Tuning the volume per atom of Ta2Co3Mo3 (Amm2) by pressure

Using SIESTA with PBEsol, we change the pressure for Ta2Co3Mo3 (Amm2) until its volume per atom lies within 0.020 Å³ of 13.766 Å³. No setting other than 0, 3, 6 and 9 GPa can be run.

Starting point: 3 GPa, giving 13.918 Å³.
The current result is too high. Because pressure lowers the volume per atom, the step goes to 9 GPa. It gives 13.611 Å³.
A linear estimate based on the last two runs gives about 6.0 GPa. The closest setting available is 6 GPa, with 13.761 Å³.
The result is close enough to 13.766 Å³, and the search ends here.